For CuAgS (Cmcm), I determine with PBE calculations in GPAW 26.7.0 the thickness of a film with (010) faces at which the band gap comes to 1.2 eV within 0.1 eV. The settings available to me were 3.4, 6.8, 10.3 and 13.7 Å, and I have no results in between.

The initial run at 6.8 Å gives a value of 0.7 eV.

This is too low, and a single run does not show which direction to take, so I run a second calculation at 10.3 Å. It gives 0.5 eV.

The change moved away from the target. I therefore try 3.4 Å, on the opposite side, and obtain 1.2 eV.

This matches the target of 1.2 eV within the tolerance, so I stopped the search after three runs.